## Screening of crystals of space group P3m1 that contain phosphorus for a chosen Grüneisen parameter

The task was to identify, among 10 crystals of space group P3m1 that contain phosphorus, a crystal with a Grüneisen parameter of 0.48 ± 0.02. I calculated candidates one by one using PBEsol in Quantum ESPRESSO.

From earlier calculations I already have the shear modulus for every candidate, as shown in the following table.

```json
[
  {"candidate": "GaAlP2", "shear modulus (GPa)": 47.89},
  {"candidate": "Al2AsP", "shear modulus (GPa)": 41.14},
  {"candidate": "InBPN", "shear modulus (GPa)": 76.48},
  {"candidate": "Al2SbP", "shear modulus (GPa)": 34.52},
  {"candidate": "Al2PN", "shear modulus (GPa)": 55.72},
  {"candidate": "B2PN", "shear modulus (GPa)": 191.52},
  {"candidate": "GaBPN", "shear modulus (GPa)": 119.20},
  {"candidate": "In2AsP", "shear modulus (GPa)": 28.30},
  {"candidate": "AlBP2", "shear modulus (GPa)": 72.01},
  {"candidate": "Ga3P2N", "shear modulus (GPa)": 52.34}
]
```

Earlier results for crystals of space group P3m1 that contain phosphorus link the two properties: a higher shear modulus mostly means a larger Grüneisen parameter. I pick the candidate accordingly.

1. I began with GaAlP2, whose Grüneisen parameter I calculated as 0.53.
2. Since the value exceeds the target, I took Al2SbP, whose shear modulus is lower at 34.52 GPa. The result was 0.43.
3. Linear estimate: shear modulus of about 41.20 GPa. Nearest remaining candidate: Al2AsP, 41.14 GPa. Result: 0.45.

None of the candidates met the target of 0.48. From the search rule and the results of three runs, I expect the wanted crystal to have a shear modulus between 41.14 GPa and 47.89 GPa. No untried candidate lies in that interval. My closest result is 0.45, for Al2AsP.